Using CP2K with PBE+D4, I searched for the biaxial strain in the (0001) plane at which the mean nearest-neighbour distance of ZnCd5Se3S3 (P3m1) comes to 2.528 Å, within 0.001 Å. Calculations were possible at -1, -0.5, 0, +0.5 and +1 %, and at no other settings.

Run 1 at -0.5 % comes out at 2.531 Å. The value so far is too high. Since stretching a crystal usually moves its atoms apart, the next run goes to -1 %, which gives 2.528 Å. Close enough to the target of 2.528 Å. Done after two runs.